Tuning the band gap of SiO2 (Cc) by changing the pressure

For SiO2 (Cc), we looked for the pressure at which the band gap was 6.001 eV, give or take 0.020 eV. We ran LDA in GPAW 26.7.0 at one setting after another. As a first step, done beforehand, the crystal structures had been relaxed with r2SCAN. We restricted ourselves to 0, 3, 6 and 9 GPa, because no calculations could be carried out at any other setting.

As a starting point we chose 0 GPa. The result was 5.534 eV.

We had started at one end of the range, and the result there was already too low. Because no setting lay further out on that side, the search could only continue in the other direction. The next run used 3 GPa and returned 5.766 eV.

A straight line through the last two runs reached the target at about 6.0 GPa. The nearest setting available was 6 GPa, which gave 5.911 eV.

A linear estimate from the last two runs put the target near 7.9 GPa. We used 9 GPa, the closest setting we could take, and obtained 5.998 eV.

This was within the tolerance, so the search stopped here.